In this protocol the biaxial strain in the (010) plane is varied until the density of OsAs2 (Pnnm), calculated with MACE-MPA-0 in MACE, matches 10.874 g/cm³ within 0.010 g/cm³. Within the present set of calculations, the setting can take only the values 0, +0.5, +1 and +1.5 %, and values in between are not accessible.

Starting at 0 %, we obtain 10.954 g/cm³. As the current result is too high and stretching a crystal usually lowers its density, the search continues on the side this indicates, with +1 %. That run gives 10.796 g/cm³. From a straight line through the last two points, the target should lie at about +0.51 %. The closest setting that can be used is +0.5 %, which yields 10.875 g/cm³. That is close enough to the target, so the search stops at this point, having taken three runs.